My aim was to find the pressure for which the mean nearest-neighbour distance of CdO (rock salt) comes to 2.31 Å with an accuracy of 0.01 Å. I did this with SCAN in GPAW 26.7.0. Only 0, 4, 8 and 16 GPa could be used as settings in my runs.

I started at 0 GPa and got 2.35 Å. The value so far was too high. Since pressure usually brings the atoms closer together, I moved to 8 GPa, which gave 2.31 Å. Since this lies within the tolerance, I took it as the final result and stopped.